At which share of Zn replaced by Te does the lattice parameter c of ZnO (wurtzite) come to 5.489 Å, within 0.030 Å? We answer this with PBEsol calculations in the unnamed plane-wave code. The available settings are 0, 5.56, 12.5 and 25 %. No others can be used.

We start at 25 %. The result is 5.912 Å. An extreme setting was tried first. The value there is too high. Only one direction is left open. Setting 5.56 % is run next. It yields 5.308 Å. A straight line through the last two runs reaches the target at about 11.4 %. The nearest available setting is 12.5 %. It gives 5.477 Å. The target of 5.489 Å is met within the tolerance. The search stops here.